This memo describes a search for the pressure at which AlH3 (R-3c) has a change in volume per atom of -8.5 %, within 0.4 %. Each run is a calculation with LDA in VASP 6.6.1. Only the settings 1.5, 3, 4.5 and 6 GPa can be used for the calculations.

The first run, at 3 GPa, gives -6.1 %.

The value is too high, and a single run does not indicate the direction. A second run at 1.5 GPa therefore follows, and it gives -3.3 %.

A straight line through the last two runs reaches the target at about 4.3 GPa. The nearest available setting is 4.5 GPa, which gives -8.5 %.

That result is close enough to -8.5 %, and the search stops.